Tuning the surface energy of Mg2Sn (antifluorite) by thickness of a film with (111) faces

At which thickness of a film with (111) faces the surface energy of Mg2Sn (antifluorite) reaches 0.507 J/m², within 0.001 J/m², is determined below by a series of PBE calculations in SIESTA. The available runs are restricted to the settings 3.9, 7.9, 11.8 and 15.7 Å.

Starting at 15.7 Å, the calculation returns 0.505 J/m².

Because the initial run was made at the extreme setting and its value was too low, the search could continue in one direction only. At 7.9 Å the value is 0.509 J/m².

The target is bracketed by the runs at 7.9 Å and 15.7 Å. The next run, at 11.8 Å, gives 0.507 J/m².

The value is within the tolerance of the target, so the search stops here, after three runs in total.